## The mean nearest-neighbour distance across crystals that contain indium and the search for a desired value

Calculations with CP2K 2026.2, using LDA, are performed candidate by candidate in order to find which of 11 crystals that contain indium has a mean nearest-neighbour distance of 2.52 Å, within 0.04 Å. The mean atomic mass is already known for every candidate and is listed in the following table.

```
candidate           mean atomic mass (u)
NaInSe2 (I4/mcm)                      74
InGe2BiTe5 (P3m1)                    123
VInSi2O8 (I-4m2)                      29
InSe (R3m)                            97
Ga3InSb2As2 (Pm)                      90
In2Ge2Te5 (P-3m1)                    113
In2B2AsN3 (P-6m2)                     46
In10SbAs6P3 (P1)                      91
InGeSb3Te7 (P3m1)                    120
Ga2In4Sb3AsP2 (P1)                    92
In4TeSe2S (R3m)                       97
```

The choice is guided by earlier results for crystals that contain indium, in which the mean nearest-neighbour distance is mostly larger where the mean atomic mass is higher.

We begin with InGeSb3Te7, which gives 2.97 Å. The value lies above the target, and Ga3InSb2As2, whose mean atomic mass of 90 u is lower, is tried next. The result is 2.51 Å. As the value lies within the tolerance of the target, this crystal is the one sought, found after two runs.